At which shear strain between [100] and [001] does Si5Ge (Imm2) have a band gap of 0.437 eV, within 0.010 eV? This is determined with PBE calculations in VASP 6.6.1. Crystal structures were relaxed beforehand with r2SCAN. Only the following settings are available for runs: 0, +1.2, +2.4 and +3.6 %.

Starting at 0 % gives 0.556 eV.

The first run already used a setting at the end of the range, and its value came out too high. That leaves only the settings on one side of it, so the next run uses +1.2 %. It gives 0.502 eV.

From a straight line through the last two points, the target lies near +2.6 %. At +2.4 %, the nearest setting, the result is 0.431 eV.

The target is met within the tolerance, which ends the search.